Among 10 crystals of space group Imm2, a crystal with a mean nearest-neighbour distance of 2.14 Å ± 0.02 Å is sought. Candidates are calculated one by one with SevenNet-l3i5 in SevenNet.

The following table gives the mean atomic mass, known beforehand, for every candidate.

```
candidate   mean atomic mass (u)
Zr2Ti2VN5                   39.9
Al2Ga3Sb4P                  78.1
Si2Ge2PbC                   70.1
BaSrCuO3                    56.1
SrCaRu2O6                   42.6
GeAs2Te2S2                  77.4
AlGaCu2O4                   36.0
AlGa4P5                     46.1
Cd2PbS3                     88.0
Ti2WMoCN                    66.9
```

For crystals of space group Imm2, earlier results indicate that the mean nearest-neighbour distance is mostly larger when the mean atomic mass is higher. This is used to select candidates. Starting with AlGa4P5 gives 2.38 Å. The value is above the target. The next candidate, AlGaCu2O4, has a lower mean atomic mass (36.0 u) and gives 1.90 Å. From the last two results, a linear estimate places the target at a mean atomic mass of about 41.1 u. The candidate nearest to this is Zr2Ti2VN5, with a mean atomic mass of 39.9 u. It gives 2.15 Å. With a deviation from 2.14 Å inside the tolerance, this crystal is the one sought.